This section seeks the share of Ni replaced by Mg at which KNiF3 (cubic perovskite) attains a net spin moment per atom of 0.292 μB, to within 0.020 μB, using r2SCAN as implemented in VASP. Calculations are available only at 0, 25, 50 and 75 %, so the answer can be given only in terms of these settings.

The first run, at 50 %, gives 0.200 μB. The value lies below the target, but one run alone cannot show which way to go, and a second run at 75 % therefore follows. It gives 0.100 μB.

A linear estimate from the two latest runs gives about 27 % for the target, and the nearest available setting, 25 %, produces 0.300 μB. Since this agrees with the target of 0.292 μB within the tolerance, no further runs are needed.

The runs described above are collected in the table below, in the order in which they were carried out.

```
share replaced (%)  net moment per atom (μB)
50                                     0.200
75                                     0.100
25                                     0.300
```